At which share of Ti replaced by Hf does the formation energy of Ti3VO8 (C222) reach -3.3909 eV/atom, within 0.0100 eV/atom? Calculations with LDA in SIESTA answer this. The available settings are limited to 0, 33.3, 66.7 and 100 %.

The search starts at 66.7 %, which gives -3.5641 eV/atom.

Too low, but the direction is not yet known, so the next run is at 0 %. It gives -3.3923 eV/atom.

The value is close enough to the target, so no further run is needed. The search took two runs.